# Tuning the minimum direct gap of CdF2 (fluorite) by biaxial strain in the (001) plane

We search for the biaxial strain in the (001) plane at which the minimum direct gap of CdF2 (fluorite) reaches 3.31 eV within 0.01 eV, computing each run with PBEsol in Elk. Runs are possible only at 0, +0.75, +1.5 and +2.25 %, and the search therefore stays within this set.

The first run, at 0 %, gives 3.43 eV. The value from the first run is too high. That run used an extreme setting, so the search moves to the one side left open and tries +0.75 %. The result is 3.39 eV. A straight line through the two latest runs points to about +2.25 %. The closest available setting, +2.25 %, returns 3.31 eV. With this result inside the tolerance around the target of 3.31 eV, the search concludes after three runs.